For Th2BiN2 (I4/mmm), the question is which pressure gives a volume per atom of 22.8 Å³ within 0.1 Å³. It is answered with r2SCAN calculations, run in VASP 6.6.1. The choice is limited to 0, 1, 2 and 4 GPa, since these are the only settings at which runs can be made.

The search starts at 0 GPa, with a result of 23.4 Å³. It is known that pressure lowers the volume per atom. As the value obtained so far is too high, the search moves to 2 GPa, and the result there is 22.8 Å³. The result lies within the tolerance, and the search stops here.